At which biaxial strain in the (001) plane does the mean nearest-neighbour distance of W4Te7Se (Pm) reach 2.7286 Å? We allow a tolerance of 0.0020 Å and find the answer with PBE+D3(BJ) calculations in VASP 6.6.1. We cannot choose any setting we like here. The only ones we can run are -3, -1.5, 0, +1.5 and +3 %.

We begin at 0 %. This first run gives 2.7210 Å. At this point the result is too low. Here a basic fact helps us: stretching a crystal usually moves its atoms apart. Following it, we choose +1.5 % for the next run and obtain 2.7290 Å. This is close enough to the target of 2.7286 Å, so the search ends after two runs. An interpolation between the runs places exactly 2.7286 Å at roughly +1.43 %.